**Picking a crystal by its band gap from crystals that contain hafnium**

The goal is a band gap of 1.5 eV, to within 0.2 eV, among 10 crystals that contain hafnium. Candidates are calculated one after another with HSE06 in VASP 6.6.1. Geometries come from an earlier relaxation with r2SCAN.

For all candidates, the mean atomic mass is known in advance:

```
candidate          structure  mean atomic mass (u)
HfSnPb2O6             P4/mmm                  80.8
Zr3HfSe8                  P1                  90.3
Zr2HfSiO8               C222                  43.1
HfTiSi2O8               Pmmm                  34.2
Ba2Sr2ZrHf3O12           P-1                  63.4
HfTi2Pb3O9              Pmm2                  69.3
HfRhSb          half-Heusler                 134.4
Sr2HfSiO6              Fm-3m                  47.8
HfSi3O8                 C2/m                  32.6
ZrHf2TiO2               C2/m                  88.0
```

The mean atomic mass serves as a guide here, since earlier results for crystals that contain hafnium show that a higher mean atomic mass mostly comes with a smaller band gap.

We start with HfTiSi2O8 and obtain 3.1 eV. Too high, so next comes a crystal with a higher mean atomic mass: Ba2Sr2ZrHf3O12, at 63.4 u. It gives 5.2 eV. Ba2Sr2ZrHf3O12 breaks the rule of thumb: its result lies further from the target, so more than the mean atomic mass plays a part. Since that is too high, HfRhSb, with a higher mean atomic mass of 134.4 u, is next. Result: 1.5 eV. This crystal matches the target value 1.5 eV, so the search stops after three runs.